This workflow searches for the share of Al replaced by Sc that brings the lattice parameter c of AlAgO2 (R-3m) to 18.5677 Å (tolerance 0.0300 Å). Each run is an r2SCAN calculation in VASP 6.6.1. The workflow supports runs at the following settings only: 0, 33.3, 66.7 and 100 %.

A first calculation at 33.3 % returns 18.4374 Å. The result falls short of the target. To establish the direction, a further run is made at 100 %, returning 18.6181 Å.

The last two runs, joined by a straight line, point to about 81 %. Running at the nearest available setting, 66.7 %, gives 18.4820 Å. No setting meets the tolerance. The target of 18.5677 Å lies between the results for the neighbouring settings 66.7 % and 100 %, but neither is close enough. The nearer is 100 %, at 18.6181 Å. A straight line between the two results reaches the target at about 88 %.